**Finding the pressure that gives CeRu4P12 (Im-3) its wanted lattice parameter a**

The task: find the pressure that gives CeRu4P12 (Im-3) a lattice parameter a of 7.9265 Å, within 0.0050 Å. We use LDA in the unnamed plane-wave code. Only the settings 0, 2, 4, 6 and 8 GPa are available for a run, and the search stays within them.

The first run, at 0 GPa, gives 7.9691 Å. At this point the value is too high. The next run uses 2 GPa, because pressure usually shortens the lattice parameters, and it gives 7.9415 Å. A linear estimate from the last two runs puts the target near 3.1 GPa. We run the nearest available setting, 4 GPa, and obtain 7.9151 Å. Neither 2 GPa nor 4 GPa reaches the target within the tolerance, although their results lie on either side of 7.9265 Å, and no setting exists between them. The search therefore reports 4 GPa, the closer of the two, with 7.9151 Å. Connecting the two results by a straight line gives about 3.1 GPa for the target.